### Finding the thickness of a film with (001) faces that gives Na4SnS4 (P-42_1c) a set band gap

We want the thickness of a film with (001) faces at which the band gap of Na4SnS4 (P-42_1c) reaches 2.12 eV, within 0.01 eV. PBE calculations in GPAW 26.7.0 answer this. The runs exist for 3.5, 7, 10.5 and 14 Å, and for no other settings.

At 7 Å the calculation gives 2.07 eV. This is below the target. We do not yet know the direction, so a second run at 3.5 Å follows. It yields 2.12 eV. This is close enough. We end the search here.